For ZrHfO4 (P-4m2), we look for the biaxial strain in the (001) plane that gives a density of 7.987 g/cm³ (within 0.020 g/cm³). Calculations with SevenNet-0+D3(BJ) in SevenNet 0.13.0 will tell us. We can only run the calculation at a fixed set of settings. These are -2, -1, 0, +1 and +2 %.

Run one, at 0 %, gives 8.223 g/cm³. Physics tells us that stretching a crystal usually lowers its density. The value is too high, so we step to +2 %. The result is 7.977 g/cm³. That is within the tolerance, so the search ends.